Progress report: searching crystals of space group I4_1/amd that contain selenium for a given density of states near the Fermi level

Among 8 crystals of space group I4_1/amd that contain selenium, I am looking for one with a density of states near the Fermi level of 0.23 states/eV per atom, within 0.01 states/eV per atom. I calculate the density of states near the Fermi level one candidate at a time with PBEsol in VASP.

Before choosing, I collected the volume per atom of each candidate from earlier calculations, as shown in the following table.

```
candidate  volume per atom (Å³)
NbSe2                    20.972
TlAgSe2                  22.621
LiFeSe2                  16.874
Bi2Se                    31.323
GaCuSe2                  17.787
P2Se                     17.205
ZrSe2                    25.463
InAgSe2                  21.746
```

Among crystals of space group I4_1/amd that contain selenium, earlier results show that a larger volume per atom mostly goes with a lower density of states near the Fermi level. I let this guide which candidate to try.

The first calculation, for NbSe2, gives 0.41 states/eV per atom. Since the result is too high, I moved to TlAgSe2, whose volume per atom is larger at 22.621 Å³. The result is 0.56 states/eV per atom. For TlAgSe2 the value moved the wrong way, contrary to what the rule of thumb suggests. So the volume per atom does not decide everything, and I carry on. Since the result is too high, I moved to Bi2Se, whose volume per atom is larger at 31.323 Å³. The result is 0.23 states/eV per atom. This is the crystal I was looking for, so the search ends after three runs.